Among 10 crystals that contain silicon, we want one whose maximum zone-centre phonon frequency without LO shift is 745.81 cm⁻¹, within 30.00 cm⁻¹. The maximum zone-centre phonon frequency without LO shift comes from HISS calculations in the unnamed code, one crystal at a time.

Earlier calculations provide one more number per candidate, the bulk modulus. See the table.

| candidate | structure | bulk modulus (GPa) |
|---|---|---|
| SiGeSn2O8 | I-4m2 | 246.1 |
| Ti2SiGeO8 | I-4m2 | 266.0 |
| HfZn2SiO6 | R3 | 239.5 |
| BaMgSi3 | I-4m2 | 52.7 |
| Cd2Si | antifluorite | 64.2 |
| Zn2SiSnO6 | R3 | 253.4 |
| HfTa2SiC4 | P3m1 | 204.2 |
| NiSi2 | fluorite | 175.9 |
| Zn2Si | antifluorite | 81.6 |
| ZrTa2SiC4 | P3m1 | 199.0 |

We use a trend from earlier results. In crystals that contain silicon, a higher bulk modulus usually comes with a higher maximum zone-centre phonon frequency without LO shift.

Candidate 1 is Ti2SiGeO8. We get a maximum zone-centre phonon frequency without LO shift of 1021.90 cm⁻¹.

The value is above the target. So the next crystal should have a lower bulk modulus. ZrTa2SiC4 has 199.0 GPa, and it gives 752.23 cm⁻¹.

This value is close enough to 745.81 cm⁻¹. We have found our crystal.